The task is to identify which of 8 crystals of space group P4_2/nmc has a minimum direct gap of 5.706 eV, within 0.200 eV. The minimum direct gap is calculated with HSE06 in VASP, one candidate at a time. All structures were first relaxed using PBEsol, and the present calculations were performed on these relaxed structures. As a basis for the selection, the table lists the previously known mean atomic mass of each candidate.

```
candidate	mean atomic mass (u)
NaBH4	6.3
Cd3P2	79.8
CsScCl4	53.3
ZrS2	51.8
CsInCl4	64.9
ZrO2	41.1
HfO2	70.2
ZrSe2	83.1
```

Earlier results for crystals of space group P4_2/nmc show that those with a higher mean atomic mass mostly have a smaller minimum direct gap. This guides the choice of candidates. The first candidate is ZrSe2, with a calculated minimum direct gap of 1.253 eV. As the result falls short of the target, the next candidate should have a lower mean atomic mass. ZrO2, at 41.1 u, is chosen and yields 5.823 eV. It is thus the crystal that was sought, and the search ends here.